Control of the minimum direct gap of Si3Ge3N8 (P-6) by way of the pressure

The aim is to find the pressure at which Si3Ge3N8 (P-6) has a minimum direct gap of 5.46 eV, to within 0.05 eV. Each run uses GLLB-SC in GPAW. The geometries come from an earlier relaxation with PBE. No setting other than 0, 5, 10, 15 and 20 GPa is available for a run.

Run one is made at 0 GPa and gives 4.84 eV. A value too low at the extreme setting leaves settings on one side only. Of these, 10 GPa comes next. Its result is 5.45 eV. The target was 5.46 eV. This result is within the tolerance, so no further run is needed.